Finding a target band gap among crystals that contain oxygen

The question here was which of the 10 crystals that contain oxygen reaches a band gap of 3.357 eV to within 0.100 eV. I used PBE+D3 in GPAW 26.7.0 and calculated the candidates one after the other. For the geometry of each crystal I used structures relaxed earlier with PBEsol.

The candidates and their known mean atomic mass are given in the following table.

```
candidate      structure  mean atomic mass (u)
CdO          zinc blende                  64.2
Cd2H2BrClO2         P3m1                  46.8
Si2SnO6             C222                  30.1
Si2N2O            Cmc2_1                  20.0
Mg2ZnHgO4           P4mm                  47.3
Si3N2O3           Cmc2_1                  20.0
ZnCdO2              P3m1                  52.4
Mg3Zn2CdO6            P1                  34.3
Ca4Sb2O           I4/mmm                  60.0
CdSnO3              Pnma                  55.8
```

Earlier results for crystals that contain oxygen show that those with a higher mean atomic mass mostly have a smaller band gap. I used this to guide my choice.

I started with CdO, which gave 0.000 eV. Because the result was too low, I looked for a lower mean atomic mass and chose Mg3Zn2CdO6 at 34.3 u. I got 1.654 eV. This was too low, so I chose a crystal with a lower mean atomic mass next: Si2N2O, whose mean atomic mass is 20.0 u. It gave 5.068 eV. The straight line through the two most recent results meets the target at a mean atomic mass of about 27.2 u. The nearest candidate still left was Si2SnO6 (30.1 u), which gave 3.345 eV. So this is the crystal I was searching for, and I stopped at this point.